The goal is to find, among 9 films with (11-20) faces, a crystal whose ionisation energy is 5.17 eV to within 0.06 eV. The ionisation energy was computed with LDA in CP2K, candidate by candidate. The structures themselves come from an earlier relaxation with r2SCAN, not with the method used here.

These are the band gap values from earlier calculations, one per candidate:

```
candidate          crystal structure    film  band gap (eV)
CaZrNi2Sb2(11-20)                R3m   8.7 Å          0.188
Sn2Pb3Se4S(11-20)                R3m   8.5 Å          0.874
Si3Ge4C(11-20)                   R3m   3.7 Å          0.678
CdPbTeSe(11-20)                  R3m   6.4 Å          1.536
GaAlN2(11-20)                    R3m   9.4 Å          2.042
MgTe(11-20)                 wurtzite  11.4 Å          2.488
ZnHg4Te5(11-20)                  R3m   4.5 Å          1.607
Si4C(11-20)                      R3m   3.5 Å          0.683
Al2O3(11-20)                     R3m   7.5 Å          3.194
```

Looking at earlier results for films with (11-20) faces, those with a larger band gap tend to have a higher ionisation energy. I used that to pick candidates. The first calculation is for MgTe(11-20). It gives 6.12 eV. That's too high, so next is a crystal with a smaller band gap: CdPbTeSe(11-20), at 1.536 eV. It gives 5.14 eV. This one meets the target of 5.17 eV, so the search ends here after two runs.